## Which share of Sb replaced by Bi gives SbSBr (Pnma) the desired lattice parameter b

We seek the share of Sb replaced by Bi that brings the lattice parameter b of SbSBr (Pnma) to 3.963 Å. The tolerance is 0.006 Å. Calculations use PET-OMat-S+D3(BJ) in UPET. Calculations are available only at 0, 25, 50, 75 and 100 %.

A first run at 50 % yields 3.985 Å. Too high so far. With one run, the way is unclear. We test 25 %, which gives 3.966 Å. The target is reached within the tolerance. In total, two runs were made.